Using MACE-MPA-0 in MACE 0.3.16, the density is calculated candidate by candidate until one of the 10 crystals of four elements comes within 0.2 g/cm³ of 3.6 g/cm³.

Below, each candidate is shown with its mean atomic mass, which is available in advance.

```
candidate   structure  mean atomic mass (u)
NiRu2SiGe2       P3m1                    72
CoNiIrSi6        I4mm                    53
Zr2FeBiTe2      P-4m2                   117
HfTiTa2Si8         Cm                    68
AlGa2In3N6         Cm                    50
CaGeH2O4        I-42d                    22
Ca6Sb2AsN       Fm-3m                    57
Ba2NbBiO6        I4/m                    67
BaZnAsI          Pmm2                   101
KNa2AuO2         Pnnm                    52
```

Guided by earlier results for crystals of four elements, the search assumes that a higher mean atomic mass mostly means a higher density.

The search begins with HfTiTa2Si8, which gives 7.5 g/cm³.

The result exceeds the target. Moving to a lower mean atomic mass, the next candidate is CaGeH2O4 (22 u), which gives 3.5 g/cm³.

The search ends here, since this crystal meets the target of 3.6 g/cm³.